The question is which share of Ti replaced by Sn brings the lattice parameter c of TiO2 (rutile) to 3.1433 Å, within 0.0100 Å. Calculations with HSE06 in VASP answer it. Runs are possible only at 0, 25, 50, 75 and 100 %.

At 50 %, the first result is 3.0811 Å. The value falls short of the target. One run cannot show which way to go. A second run at 0 % gives 2.9471 Å. Fitting a straight line to the last two points puts the target at about 73 %. The run at 75 %, the nearest option, gives 3.1380 Å. This matches the target within the tolerance. The search ends here.